Which of the crystals that contain niobium has the wanted Young's modulus

Which of 14 crystals that contain niobium has a Young's modulus of 254.11 GPa, within 10.00 GPa? Calculations in UPET with PET-OMAD-S answer this, one candidate after another. The following table lists the formation energy of the candidates. Each value is taken from earlier calculations.

```
candidate	formation energy (eV/atom)
Nb3CN2 (P6_322)	-1.113
ZrNb2CN2 (P3m1)	-1.209
NbP (I4_1md)	-1.100
Nb3W (Fm-3m)	-0.010
TiNbN2 (R3m)	-1.236
Nb5CN4 (R-3m)	-1.089
NbW3Si4 (Pmm2)	-0.216
Nb2CuRu (P4/mmm)	-0.003
NbB2 (P6/mmm)	-0.784
NbMoSi4 (Cmme)	-0.575
NbGe2 (P6_222)	-0.452
HfTaNb4N6 (Amm2)	-1.420
Ti2NbMoN2 (Imm2)	-1.103
NbMo3 (Cmmm)	-0.037
```

We use a rule from earlier results for crystals that contain niobium. In these crystals, the Young's modulus mostly falls as the formation energy rises. So a higher formation energy points to a lower Young's modulus. The first crystal tried is NbB2. The result is 444.48 GPa. The value is too high. We therefore choose a crystal with a higher formation energy. That crystal is Nb2CuRu, with −0.003 eV/atom. It gives 123.12 GPa. A linear estimate from the last two results points to a formation energy of about −0.321 eV/atom. The closest remaining candidate is NbW3Si4, with −0.216 eV/atom. Its result is 156.75 GPa. The value lies below the target. So the next candidate should have a lower formation energy. We take NbMoSi4, whose formation energy is −0.575 eV/atom. The result is 313.85 GPa. Drawing a straight line through the two latest results gives a formation energy of about −0.438 eV/atom. The nearest candidate left is NbGe2, with a formation energy of −0.452 eV/atom. Its result is 249.54 GPa. The result lies within the tolerance. So this is the crystal sought.